The goal is to find, among 8 crystals that contain phosphorus, one with a minimum direct gap of 1.420 eV ± 0.030 eV. Each candidate is calculated with revPBE in FLEUR. The geometries used here were relaxed with PBEsol in a separate step. The mean atomic mass is available for each candidate beforehand:

```
candidate          mean atomic mass (u)
Al3As2P (Imm2)                       44
Al2InAsP2 (P3m1)                     51
AlP (zinc blende)                    29
Al2InAsP2 (I-4m2)                    51
CaCd2P2 (P-3m1)                      65
Ga6AsP5 (P3m1)                       54
CaZn2P2 (P-3m1)                      47
GaInAsP (Pmm2)                       73
```

Among crystals that contain phosphorus, a higher mean atomic mass has mostly gone with a smaller minimum direct gap in earlier results. The search uses this to pick candidates. The search begins with GaInAsP, whose minimum direct gap is 0.431 eV. Since the value is too low, we choose Al2InAsP2 (P3m1), whose mean atomic mass is lower at 51 u. The result is 1.779 eV. A linear estimate from the last two results points to a mean atomic mass near 57 u. The closest remaining candidate is Ga6AsP5, at 54 u, with a result of 1.409 eV. It is the crystal that was looked for, found after three runs.